Here the question is which crystal among 8 films that contain silicon reaches a work function of 5.041 eV, within 0.030 eV. We calculate the work function candidate by candidate with PBEsol in GPAW.

Earlier calculations already give the mean nearest-neighbour distance for each candidate, as listed in the following table.

| candidate | crystal structure | film | mean nearest-neighbour distance (Å) |
|---|---|---|---|
| NbWSi2Ge2(100) | C2/m | 8.1 Å | 2.5796 |
| HfPdSi(010) | Pnma | 3.8 Å | 2.5466 |
| TaNbSi4(0001) | – | 9 Å, Nb at the surface | 2.5632 |
| Ti2NiIrSi2(100) | Pmn2_1 | 7.4 Å | 2.3665 |
| Fe3Si(110) | Fm-3m | 5.9 Å | 2.3908 |
| NiRuSi4(101) | P4/mmm | 12.7 Å | 2.3118 |
| CoRuSi2(001) | P2_1 | 9.1 Å | 2.3311 |
| Si4GeC(010) | Imm2 | 3.7 Å | 2.2071 |

Earlier results for films that contain silicon show that those with a larger mean nearest-neighbour distance mostly have a smaller work function, and we use this to guide the choice of candidates.

Our first choice is TaNbSi4(0001). Its work function is 4.092 eV. Too low. A crystal with a smaller mean nearest-neighbour distance should bring us closer, so we try NiRuSi4(101) with 2.3118 Å, which gives 5.041 eV. This matches the target of 5.041 eV, so the search stops after two runs.